Here the question is which of 13 crystals of space group C2/m has a mean nearest-neighbour distance of 2.52 Å, within 0.04 Å. To answer it, I calculate the mean nearest-neighbour distance with PET-OMat-S in UPET 0.3.1, one crystal at a time. The table below gives the mean atomic mass of each candidate, which is known in advance.

| candidate | mean atomic mass (u) |
|---|---|
| Ta4NbMo | 152.1 |
| TiMoN2O2 | 34.0 |
| Ga2O3 | 37.5 |
| Fe3Ni2 | 57.0 |
| Ni3Sn2Sb2 | 93.9 |
| NaAg4Br5 | 85.4 |
| FeCo3Si2 | 48.1 |
| Au4Pd | 178.9 |
| TiWSn6 | 118.0 |
| WMo3N4 | 66.0 |
| TaPt5 | 192.7 |
| Y2InN3 | 55.8 |
| Ni2AgAu | 105.6 |

Earlier results on crystals of space group C2/m link a higher mean atomic mass to a larger mean nearest-neighbour distance in most cases, and I rely on that when picking candidates. I start with TiMoN2O2, whose mean nearest-neighbour distance comes out as 1.85 Å. The value falls short of the target, so I move to TiWSn6, whose mean atomic mass of 118.0 u is higher. The calculation gives 2.95 Å. Fitting a straight line through the two latest results, I estimate a mean atomic mass of about 85.2 u. No remaining crystal is closer than NaAg4Br5, with 85.4 u, which gives 2.91 Å. That is too high, so I turn to a crystal with a lower mean atomic mass: Ga2O3, whose mean atomic mass is 37.5 u. It gives 1.89 Å. The linear estimate from the last two results is a mean atomic mass of about 67.1 u. Among the remaining crystals, WMo3N4 with 66.0 u is nearest, and its result is 2.18 Å. After five runs, I end the search here. Going by the results so far and the rule I used to choose candidates, the crystal I am looking for should have a mean atomic mass between 66.0 u and 85.4 u. None of the crystals I have not yet tried falls in that range. The closest I came was WMo3N4, with 2.18 Å.